Calculations with PBE+D3 in CP2K 2026.2 serve to find the biaxial strain in the (0001) plane at which the minimum direct gap of Al2O3 (R-3c) equals 6.190 eV within 0.050 eV. Calculations are available only at -2, -1, 0, +1 and +2 %.

A first calculation at +1 % gives 5.720 eV. With the value too low and only one run so far, a second run at 0 % is needed. It yields 6.022 eV. By a linear estimate from the last two runs, the target lies at about −0.6 %. The nearest setting, −1 %, yields 6.223 eV. This falls within the tolerance, which concludes the search.